The aim is to identify, among 13 crystals that contain sulfur, one whose Sommerfeld coefficient equals 4.34 mJ/(K²·mol of atoms) within 0.10 mJ/(K²·mol of atoms). Each candidate is calculated separately in w2dynamics 1.1.5 on the bands of Quantum ESPRESSO 7.5 using PBEsol+DMFT. The structural parameters on which these values rest were obtained in an earlier relaxation with r2SCAN. DMFT describes the paramagnet at 600 K.

The following table lists the quasiparticle mass enhancement of the candidates, taken from previous calculations.

| candidate | structure | mass enhancement |
|---|---|---|
| Ti2S | P6_3/mmc | 1.2 |
| NbS | P6_3/mmc | 1.2 |
| BeCuS2 | P-4m2 | 1.0 |
| TiS2 | I4_1/amd | 1.0 |
| TiV3S8 | Immm | 1.4 |
| VZnCu2S4 | I-4 | 2.4 |
| Ti3VS8 | Immm | 1.5 |
| Ba3CaRu2S9 | P-3m1 | 1.1 |
| TiPbS3 | cubic perovskite | 1.1 |
| VS | NiAs type | 1.5 |
| RuS2 | rutile | 1.1 |
| Cu3SbS4 | Amm2 | 1.0 |
| SrNiS3 | P6_3/mmc | 1.0 |

Earlier results for crystals that contain sulfur show that those with a larger quasiparticle mass enhancement mostly have a larger Sommerfeld coefficient. This trend guides the choice of the next candidate. BeCuS2 is taken as the starting candidate, and its Sommerfeld coefficient is found to be 1.25 mJ/(K²·mol of atoms). Too low. The search turns to Ti3VS8, whose quasiparticle mass enhancement of 1.5 is larger, and finds 2.24 mJ/(K²·mol of atoms). With the value too low, VZnCu2S4 is chosen next for its larger quasiparticle mass enhancement of 2.4. The calculation returns 4.28 mJ/(K²·mol of atoms). This crystal therefore meets the target of 4.34 mJ/(K²·mol of atoms) within the tolerance and is the one sought.